The aim of this part was to find the thickness of a film with (110) faces at which the electron affinity of AlN (zinc blende) reached 2.83 eV, within 0.01 eV. To answer this, calculations were run with SCAN in VASP. All crystals had first been relaxed with PBE, and these structures were then used for the calculations. Runs were possible only at the settings 6.2, 7.8, 9.3 and 10.9 Å, so the calculations were limited to these values.

I started at 9.3 Å, which gave 2.89 eV. The value was above the target. Since one run could not show the direction, a second run was made at 7.8 Å, which gave 2.99 eV.

The last step had gone the wrong way, so the next run was made at 10.9 Å, on the other side. It gave 2.84 eV. The result was within the tolerance, and the search ended here after three runs.